**Screening crystals that contain molybdenum for a given Fermi velocity**

Search over 10 crystals that contain molybdenum for a Fermi velocity of 7.926 ×10⁵ m/s, to within 0.200 ×10⁵ m/s. Calculations: r2SCAN in VASP 6.6.1, one crystal at a time. Structures were relaxed beforehand with PBEsol.

Before starting, the mean atomic mass of each crystal is available, as follows.

```
candidate     structure  mean atomic mass (u)
MoGe2            I4/mmm                 80.40
WMoN2              P3m1                 76.95
NbWMo2             P2/m                117.16
NbMoAs2           P-6m2                 84.67
NbMo3              R-3m                 95.19
TaMo2            I4/mmm                124.28
RhMo2          fluorite                 98.27
NbW2Mo             Cmm2                139.13
CoMoSi     half-Heusler                 60.99
WMo2               Fmmm                125.25
```

In earlier results for crystals that contain molybdenum, a higher Fermi velocity was mostly found together with a higher mean atomic mass. This steers the choice. Run 1: WMoN2, with a Fermi velocity of 3.828 ×10⁵ m/s. Since the last result is too low, tried NbWMo2 (a higher mean atomic mass, 117.16 u) and got 7.961 ×10⁵ m/s. Match found: this is the crystal that was looked for. Search closed.